The question is: what pressure brings the lattice parameter a of BaPbH6 (R-3m) to 6.6451 Å, to within 0.0300 Å? The calculations use PBEsol in Quantum ESPRESSO. Only the following settings can be used in a run: 0, 4, 8, 12 and 16 GPa.

The first setting tried is 0 GPa, which gives 7.2191 Å. At this point the result is too high. It is known that pressure usually shortens the lattice parameters. Applying this, the next setting is 4 GPa, and the run gives 6.9597 Å. A straight line through the last two runs reaches the target at about 8.9 GPa. The nearest available setting is 8 GPa, and it gives 6.7791 Å. The linear estimate from the last two runs is about 11.0 GPa. At 12 GPa, the nearest available setting, the result is 6.6386 Å. This result is within the tolerance, and the search ends after four runs.